The question here was which of the 10 crystals that contain titanium reaches an elastic constant C44 of 84.42 GPa to within 5.00 GPa. I used PET-OMat-S in UPET and calculated the candidates one after the other. For each candidate, the formation energy is known from earlier calculations, as shown in the following table.

| candidate | formation energy (eV/atom) |
|---|---|
| ScTi2N (P6_3/mmc) | -0.91 |
| ZrHf2TiC2N2 (P3m1) | -1.22 |
| Ti4TaN5 (P-6m2) | -1.44 |
| TiCu4Mo (F-43m) | 0.13 |
| Ti4AlCoN2 (P-6m2) | -1.09 |
| TiNbV2N4 (P3m1) | -1.17 |
| Ti3Al2Mo3C4 (P3m1) | -0.51 |
| Hf2TiCN2 (P3m1) | -1.54 |
| TiAlInCu (P4mm) | -0.19 |
| TiTa2Nb2WN6 (P-6) | -1.05 |

Earlier results for crystals that contain titanium show that those with a higher formation energy mostly have a lower elastic constant C44. I used this to guide my choice.

The first candidate I calculated was Ti4TaN5, and its elastic constant C44 came out as 128.09 GPa.

To bring the result down, I went to ScTi2N, which has a higher formation energy (-0.91 eV/atom). Its result was 28.73 GPa.

A straight line through the last two results puts the target at a formation energy of about -1.21 eV/atom. Of the candidates left, ZrHf2TiC2N2 (-1.22 eV/atom) comes nearest, and it gave 96.47 GPa.

I drew a straight line through my last two results, which reaches the target at a formation energy of roughly -1.16 eV/atom. I therefore chose TiNbV2N4, whose formation energy is -1.17 eV/atom, and got 82.85 GPa.

That meets the target of 84.42 GPa within the tolerance, so this is the crystal I wanted, found after four runs.